The aim is to find, among 9 crystals of space group I-4m2, a crystal whose minimum direct gap is 0.9 eV within 0.1 eV. Each candidate is calculated in turn with PW91 in GPAW. The structures used here had earlier been relaxed with PBEsol.

The mean atomic mass of each candidate is already known:

```
candidate  mean atomic mass (u)
HfSi2SnO8                 40.11
GeSnO4                    42.56
AlGa2Sb3                  88.62
AlGa2As2P                 57.87
Y2AsPO8                   34.31
Zn2HgSe2S                 86.89
AlGa2As3                  65.20
AlGa2P3                   43.23
HfSi2GeO8                 36.27
```

Earlier results for crystals of space group I-4m2 show that those with a higher mean atomic mass mostly have a smaller minimum direct gap, and this guides the choice. The search starts with GeSnO4, which gives 1.9 eV. That is too high, so a crystal with a higher mean atomic mass comes next: AlGa2As2P, with 57.87 u. It gives 1.4 eV. That lies above the target. Choosing a higher mean atomic mass leads to AlGa2As3, at 65.20 u, which gives 0.9 eV. This crystal is the one that was looked for, so the search ends here.